For CsCdI2Cl (Pmmm), we look for the biaxial strain in the (010) plane that gives a minimum direct gap of 2.17 eV, to within 0.01 eV. Each run is an r2SCAN+D3(BJ) calculation in VASP. Before these calculations, the structures were relaxed with a different method, PBE. Only the settings -1, -0.5, 0, +0.5 and +1 % are open to calculation, and no values in between can be tried.

The first run, at 0 %, gives 2.20 eV. This is too high, and a single run does not tell us which way to go. A second run at +0.5 % gives 2.22 eV. The last step went the wrong way, so we turn to −0.5 %, on the other side. This gives 2.17 eV. This is within the tolerance, and the search ends here after three runs.